Screening of crystals that contain molybdenum by formation energy

Which of 13 crystals that contain molybdenum has a formation energy of -2.139 eV/atom, within 0.100 eV/atom? The formation energy is calculated with PBEsol in VASP, one candidate at a time.

Values of mean nearest-neighbour distance for the candidates are known from earlier calculations and are given in the following table.

```
candidate,structure,mean nearest-neighbour distance (Å)
WMo3C4,Imm2,2.18
AlMo2B2,Cmmm,2.12
Nb3MoO8,C222,1.98
Co2NiMo3,Cmmm,2.60
WMo3,P2_1/m,2.62
LiMoS2,R-3m,2.47
WMo3O8,R-3,2.01
TaNbMo2As8,Cm,2.57
Al3Mo,Cu3Au type,2.76
NaMo2O4,I4_1/amd,2.09
CrWMo2O12,P1,1.74
SrMoO3,I4/mcm,2.14
TaNbMo4,Cmmm,2.73
```

Earlier results for crystals that contain molybdenum show that those with a larger mean nearest-neighbour distance mostly have a higher formation energy. This trend, which holds for crystals that contain molybdenum, was used to guide the choice.

For AlMo2B2, taken first, the formation energy is found to be -0.499 eV/atom. Too high. Next is Nb3MoO8, whose mean nearest-neighbour distance is smaller (1.98 Å). Result: -2.493 eV/atom. Linear estimate: mean nearest-neighbour distance about 2.00 Å. The closest remaining candidate is WMo3O8, at 2.01 Å. Result: -1.748 eV/atom. End of search, target -2.139 eV/atom. The mean nearest-neighbour distance of the wanted crystal is placed between 1.98 Å and 2.01 Å by the results so far and by the guiding rule. None of the remaining candidates has a mean nearest-neighbour distance in this interval. Of the crystals computed, Nb3MoO8 came closest, with -2.493 eV/atom.